Sought: the share of Mo replaced by W at which MoSn2 (P6_222) has a band gap of 0.268 eV, within 0.008 eV. Calculations with r2SCAN in the unnamed code. Of all settings, only 0, 33.3, 66.7 and 100 % can be used for runs.

At 100 % the value is 0.186 eV. The first run used the extreme setting, and its value was too low, so only settings on one side remain. Next is 66.7 %, giving 0.199 eV. Moving further the same way, to 0 %, gives 0.348 eV. A straight line through the last two runs reaches the target at about 36 %. The nearest available setting, 33.3 %, gives 0.272 eV. That matches 0.268 eV within tolerance, and the search stops here, after four runs.